From a set of 8 crystals of two elements, a crystal with a band gap of 2.759 eV, within 0.200 eV, is to be found by successive DD-RSH-CAM calculations with VASP 6.6.1. The crystal structures had been relaxed beforehand with HSE06.

The mean atomic mass of each candidate, known beforehand, is listed below.

| candidate | mean atomic mass (u) |
|---|---|
| HfSe2 (Pca2_1) | 112.14 |
| SnSe2 (I-42d) | 92.22 |
| TiO2 (I4_1/amd) | 26.62 |
| SnS2 (I-42d) | 60.94 |
| Ta2O5 (C2/m) | 63.13 |
| LiO (P4_2/mnm) | 11.47 |
| Al4C3 (R-3m) | 20.57 |
| SnO2 (I-42d) | 50.24 |

In previous results for crystals of two elements, the mean atomic mass and the band gap tend to move in opposite directions, so a higher mean atomic mass is taken to indicate a smaller band gap when candidates are selected. The search begins with Ta2O5, for which a band gap of 6.248 eV is calculated. A higher mean atomic mass is sought next because the value is too high, and HfSe2, with a mean atomic mass of 112.14 u, gives 1.333 eV. A straight line through the last two results places the target at a mean atomic mass of about 97.92 u. Of the remaining candidates, SnSe2 (92.22 u) lies closest and gives 2.649 eV. The target of 2.759 eV is thus met by this crystal, and no further candidates were examined.